The aim of this part of the work was to locate the share of In replaced by Al for which the mean nearest-neighbour distance of GaInAs2 (Cm) equals 2.4592 Å within a tolerance of 0.0030 Å. The calculations were carried out with r2SCAN in GPAW. Since runs are possible only at 0, 33.3, 66.7 and 100 %, the answer is restricted to these values.

We began at 66.7 %, where the calculation yields 2.4670 Å. Being too high, this result called for a second run to establish the direction of change. At 0 %, we obtain 2.5135 Å.

Since the change went the wrong way, the following run was placed on the opposite side, at 100 %. It gives 2.4579 Å. The result is thus within the tolerance, and the search concluded after three runs in total. Interpolation between the existing runs indicates that exactly 2.4592 Å corresponds to a setting of about 95.2 %.